**Screening crystals with the Heusler structure by lattice parameter a**

We want a crystal among 13 crystals with the Heusler structure whose lattice parameter a is 6.163 Å to within 0.040 Å. Each candidate is calculated separately with PBE in VASP.

The mean atomic mass of each candidate is already known:

```
candidate	mean atomic mass (u)
Al2CuRh	55
Al2RhRu	64
MnRh2Sn	95
Ag2AuSn	133
LiGa2Pt	85
CuHg2Sn	146
RuWMo2	119
ScInCu2	72
Ti2MnOs	85
Eu2AlHg	133
TiZn2Pd	71
TaCo2Ag	102
ZrHfRu2	118
```

Among crystals with the Heusler structure, a higher mean atomic mass has mostly gone with a larger lattice parameter a in earlier results, and the search uses this.

1. MnRh2Sn is calculated first and gives 6.293 Å.
2. The last result is above the target, so LiGa2Pt follows, whose mean atomic mass of 85 u is lower. It yields 6.179 Å.

This is the crystal the search was looking for. It took two runs.